At which biaxial strain in the (0001) plane does MgZnO2 (P3m1) reach a volume per atom of 11.543 Å³, within 0.030 Å³? Runs with rigid-ion Morse in LAMMPS 22 Jul 2025 answer this. Only -3.6, -2.4, -1.2 and 0 % are open for calculation.

The starting run, at 0 %, yields 11.880 Å³.

Current result: too high. Because stretching a crystal usually gives it more volume, −1.2 % is the setting to try next. The run gives 11.714 Å³.

Straight-line estimate: −2.4 %. Next run at −2.4 %, the nearest available, returns 11.545 Å³.

This is within tolerance of the target, so the search ends.